Which of the films with (11-20) faces that contain selenium has the wanted ionisation energy?

The goal here is to find, among 15 films with (11-20) faces that contain selenium, a crystal with an ionisation energy of 5.384 eV, within 0.040 eV. Each candidate is calculated separately with PBEsol in Quantum ESPRESSO. Earlier calculations give the mean nearest-neighbour distance for every candidate, as shown in the following table.

| candidate | crystal structure | film | mean nearest-neighbour distance (Å) |
|---|---|---|---|
| Cd5Se2S3(11-20) | R3m | 8.4 Å | 2.50 |
| Ca3SeS2(11-20) | P-6m2 | 6.0 Å | 2.69 |
| Zn2SeS(11-20) | R3m | 7.8 Å | 2.30 |
| Mn2SeS(11-20) | P3m1 | 4.0 Å | 2.37 |
| ZnCd3Se4(11-20) | P3m1 | 10.5 Å | 2.53 |
| CdHgSeS(11-20) | R3m | 6.4 Å | 2.52 |
| CdPbSeS(11-20) | R3m | 6.1 Å | 2.60 |
| Zn2CdSe3(11-20) | P3m1 | 4.1 Å | 2.40 |
| CdHgTeSe(11-20) | P3m1 | 4.5 Å | 2.61 |
| Hg3Te2Se(11-20) | P3m1 | 9.1 Å | 2.69 |
| GePb4Te4Se(11-20) | R3m | 8.8 Å | 2.90 |
| Cd5TeSeS3(11-20) | R3m | 6.4 Å | 2.53 |
| Zn2Cd2Te3Se(11-20) | – | 9 Å, Se at the surface | 2.56 |
| Zn2TeSe(11-20) | R3m | 8.3 Å | 2.45 |
| Pb2SeS(11-20) | P3m1 | 4.2 Å | 2.74 |

For films with (11-20) faces that contain selenium, a larger mean nearest-neighbour distance has mostly gone together with a lower ionisation energy in earlier results, and this helps us decide which candidate to try. We begin with Zn2SeS(11-20). Its ionisation energy comes out as 5.869 eV. Too high. The next choice is Zn2TeSe(11-20), with a larger mean nearest-neighbour distance of 2.45 Å, and it yields 5.403 eV. With a result this close to 5.384 eV, this crystal is the answer, found after two runs.